A value of the pressure is looked for at which the volume per atom of La3Sc2N5 (C2/m) lies within 0.03 Å³ of 15.22 Å³. The calculations are done in VASP with PBEsol. It should be kept in mind that runs are possible at 0, 1.5, 3 and 6 GPa and at no other settings.

The search is started at 0 GPa, where 15.29 Å³ is obtained.

The result obtained so far is too high. This can be corrected by using the fact that pressure lowers the volume per atom. On that basis 1.5 GPa is chosen, giving 15.13 Å³.

Settings 0 GPa and 1.5 GPa are neighbours, and their results enclose the target, 15.22 Å³. Neither of them is close enough, so the search ends without a match. The best result, 15.29 Å³, is given by 0 GPa. By linear interpolation, the target would be reached at about 0.7 GPa.